# Progress on screening crystals that contain oxygen by density

Among 16 crystals that contain oxygen, we are looking for a density of 8.455 g/cm³, within 0.200 g/cm³, calculating one candidate after another with PBE in VASP.

For guidance we have the mean atomic mass of all candidates, as follows:

| candidate | mean atomic mass (u) |
|---|---|
| ZnCuO (P6_3/mmc) | 48.31 |
| MgNb2O4 (Pmma) | 39.16 |
| Tb2GeO (I4_1/amd) | 101.62 |
| CdBi3O (Pm-3m) | 151.07 |
| HfO7 (Fm-3m) | 36.31 |
| SrFeO4 (P-6m2) | 34.58 |
| Sb2TeO2 (P1) | 80.62 |
| Al3BiO3 (P2_1/m) | 48.27 |
| SeO (CsCl type) | 47.48 |
| GeSn2O2 (I4/mmm) | 68.41 |
| Na2Pd2O3 (P6/mmm) | 43.83 |
| La2Hf2O (P4/mmm) | 130.16 |
| Ga2O3 (C2/m) | 37.49 |
| Zn3In4O (P-3m1) | 83.93 |
| InSbO (P-6m2) | 84.19 |
| B2N3O (P-4m2) | 13.27 |

For crystals that contain oxygen, past results suggest that a higher density usually comes with a higher mean atomic mass. We pick candidates with that in mind.

The search opens with SrFeO4. Its density is 4.891 g/cm³.

Since we fell short, the next candidate is Tb2GeO, whose mean atomic mass is higher at 101.62 u. It comes out at 8.404 g/cm³.

With that, we have found the crystal we wanted, and no further candidates need checking.